Which biaxial strain in the (001) plane brings the strain normal to the plane of SiGe5N8 (I-4) to -2.8 %? We accept anything within 0.3 %. To find out, we run PET-MAD-S 1.6 in UPET. The catch is that runs exist for -2.4, -1.2, +1.2 and +2.4 % and for nothing in between.

At -1.2 %, the first run gives 1.3 %. Right now we are too high. From physics, a crystal that is stretched in a plane usually gets thinner across it. So the next run should use +2.4 %. That run gives -2.6 %. So +2.4 % is our answer. Its value of -2.6 % lies within the tolerance. That took two runs.